The question is at which share of S replaced by Se the lattice parameter c of Cd4TeS3 (Amm2) reaches 12.4788 Å, within 0.0200 Å. Calculations with PBE in VASP answer it. Calculations are available only at 0, 33.3, 66.7 and 100 %, so the answer must be chosen from these settings.

A first calculation at 33.3 % yields 12.3325 Å. This is too low, and one run does not show which way to go, so a second run follows at 66.7 %. It gives 12.4697 Å. The target of 12.4788 Å is thereby reached within the tolerance, after two runs in total.